This section looks for a Debye temperature of 436 K among 13 crystals that contain magnesium, with a tolerance of 10 K. Calculations use PET-OMat-S+D3(BJ) in UPET and are done one by one. The following table gives the volume per atom of every candidate. The values come from earlier calculations.

<table>
<tr><th>candidate</th><th>structure</th><th>volume per atom (Å³)</th></tr>
<tr><td>Mg3Zn3Te5Se</td><td>P31m</td><td>29.51</td></tr>
<tr><td>Mg3Zn3Te2Se4</td><td>Cm</td><td>26.23</td></tr>
<tr><td>Mg3Zn2CdHg2Te8</td><td>C2</td><td>32.40</td></tr>
<tr><td>Mg3Zn3Hg2Se4S4</td><td>P1</td><td>23.65</td></tr>
<tr><td>MgSn2I3Br3</td><td>P-31m</td><td>34.46</td></tr>
<tr><td>Mg2Cd2HgTe2Se3</td><td>P1</td><td>30.13</td></tr>
<tr><td>Mg5PbTe2Se4</td><td>Cm</td><td>29.23</td></tr>
<tr><td>MgCd5SeS5</td><td>Cm</td><td>25.26</td></tr>
<tr><td>Mg3Zn3TeSe5</td><td>P31m</td><td>25.21</td></tr>
<tr><td>Ca2Mg4Se3S3</td><td>P2/m</td><td>20.24</td></tr>
<tr><td>CaMg2S3</td><td>P-3m1</td><td>18.77</td></tr>
<tr><td>MgZn2Te2Se</td><td>I-4m2</td><td>27.75</td></tr>
<tr><td>Mg2Hg2SeS3</td><td>Fmm2</td><td>24.83</td></tr>
</table>

Earlier data on crystals that contain magnesium show a trend. A larger volume per atom mostly comes with a lower Debye temperature.

Mg3Zn3TeSe5 is calculated first. The Debye temperature is 235 K.

Too low. Next is CaMg2S3, whose volume per atom is smaller at 18.77 Å³. The result is 532 K.

A straight line through the last two results puts the target at a volume per atom of about 20.85 Å³. Of those left, Ca2Mg4Se3S3 is nearest, with 20.24 Å³. It gives 439 K.

This meets the target of 436 K. The search ends here.